The question here is at which share of Ga replaced by Al the Young's modulus of BeGa2O4 (P2_1/m) reaches 177.1 GPa, within 1.0 GPa. We answer it with MACE-MPA-0 calculations in MACE. Calculations are possible at 25, 50, 75 and 100 %, and at no other settings.

We start at 75 % and get 166.7 GPa. We are below the target, but one run does not give us a slope. At 50 %, the next run gives 156.4 GPa. That moved away from the target. We go the other way, to 100 %, and get 177.7 GPa. The result falls within the tolerance, which completes the search. An interpolation between the calculated points puts exactly 177.1 GPa at around 98.6 %.